### Locating the biaxial strain in the (001) plane at which BaSnO3 (cubic perovskite) attains a given band gap

A series of PBEsol calculations in VASP 6.6.1 was undertaken to establish the biaxial strain in the (001) plane at which the band gap of BaSnO3 (cubic perovskite) lies within 0.03 eV of 0.82 eV. Only the settings -3, -2, -1 and 0 % are open to calculation in the present work.

The initial run was made at −3 % and produced 1.32 eV. The first run used the setting at one end of the range, and its value came out too high. That leaves only the settings on one side, so −1 % is tried next. It gives 0.98 eV. A linear estimate from the last two results places the target at about −0.1 %. The run was made at 0 %, the closest setting available, and yielded 0.82 eV. The search is therefore complete, having required three runs in total.